Sought is the strain along [0001] under uniaxial stress that brings the volume per atom of ZrSiC2 (P6_3mc) to 13.25 Å³, to within 0.01 Å³, as calculated with r2SCAN in GPAW 26.7.0. At settings other than -2.25, -1.5, -0.75 and 0 %, no runs are possible.

At −1.5 %, the first run gives 13.21 Å³. The value so far is too low. Since stretching a crystal usually gives it more volume, the next setting is 0 %, which gives 13.30 Å³. From the last two runs, a linear estimate gives about −0.83 %. Of the settings available, −0.75 % is nearest: 13.25 Å³. Here the result meets the target of 13.25 Å³ within the tolerance, and the search is finished.